# Tuning the band gap of Si3Ge3N8 (P-6) by strain along [0001] under uniaxial stress

I sought the strain along [0001] under uniaxial stress at which the band gap of Si3Ge3N8 (P-6) comes to 3.027 eV with a tolerance of 0.010 eV, running PBEsol calculations in VASP at several settings. Calculations are available only at the following settings: 0, +1, +2 and +3 %.

The run at +3 %, with which I began, gives 2.893 eV. I began at one end of the range of settings, and the result there was too low. All remaining candidates lie on the opposite side, so the second run uses +1 %. It gives 3.135 eV. The straight line through the previous two results meets the target near +1.9 %. I chose +2 % as the closest setting and obtained 3.021 eV. That is close enough to 3.027 eV, and the search is complete.